Goal: find a crystal among 11 crystals that contain gallium with a band gap of 0.998 eV ± 0.100 eV. Each candidate gets its own PBEsol run in GPAW. All structures come from an earlier relaxation with PBE. The candidates, with their mean atomic mass, which is known already:

| candidate | mean atomic mass (u) |
|---|---|
| ScGa3O6 (Cm) | 35.01 |
| YGa2InO6 (Cm) | 43.92 |
| Ga2InAs3 (Imm2) | 79.84 |
| GaInAsP (P-4m2) | 72.61 |
| Mn3ZnGa2Co2N2 (Fmmm) | 51.55 |
| GaAl3N4 (Cm) | 25.84 |
| AlGaIn3As5 (Cm) | 81.58 |
| AlGa2As2P (Imm2) | 57.87 |
| LaZrGa2Pb2 (Amm2) | 130.66 |
| AlGaInAs3 (Imm2) | 72.72 |
| Ga3Ru5 (Cmmm) | 89.31 |

Among crystals that contain gallium, a higher mean atomic mass has mostly gone with a smaller band gap in earlier results, so the search uses that as a guide. Candidate 1 is YGa2InO6, with a band gap of 1.857 eV. Too high. Going to a higher mean atomic mass, I picked AlGa2As2P (57.87 u), which gives 0.933 eV. This crystal fits the target of 0.998 eV. The search ends here.